Searching crystals that contain gadolinium for a wanted maximum zone-centre phonon frequency without LO shift

We search 11 crystals that contain gadolinium for one with a maximum zone-centre phonon frequency without LO shift of 611.9 cm⁻¹, allowing 20.0 cm⁻¹ either way. Each candidate is calculated on its own, with PET-OMat-S in UPET.

Earlier calculations give us the volume per atom of every candidate, listed here:

```
candidate  structure  volume per atom (Å³)
KGdO2           R-3m                  17.0
GdNi2Si3      P6/mmm                  14.3
KGdIr2S6      P4/mmm                  20.4
Gd2AgGe2      P4/mbm                  22.5
KGdCr2O6      P4/mmm                  11.4
GdScIr4        F-43m                  17.6
LaGdPt4        F-43m                  19.8
GdB3C3           R3m                  10.0
GdHgPb      P6_3/mmc                  27.4
GdYN2          P-6m2                  17.7
GdMgCo4        F-43m                  14.5
```

Earlier results for crystals that contain gadolinium show that those with a larger volume per atom mostly have a lower maximum zone-centre phonon frequency without LO shift. We use this to guide our choice.

Our first candidate, GdHgPb, gives 111.9 cm⁻¹. Too low. So we look for a smaller volume per atom and choose GdYN2, at 17.7 Å³. Its result is 405.4 cm⁻¹. If we draw a straight line through the last two results, the target falls at a volume per atom of about 10.9 Å³. The closest remaining candidate is KGdCr2O6 (11.4 Å³), which gives 603.2 cm⁻¹. This crystal meets the target of 611.9 cm⁻¹, so no more candidates need to be checked. In total the search took three runs.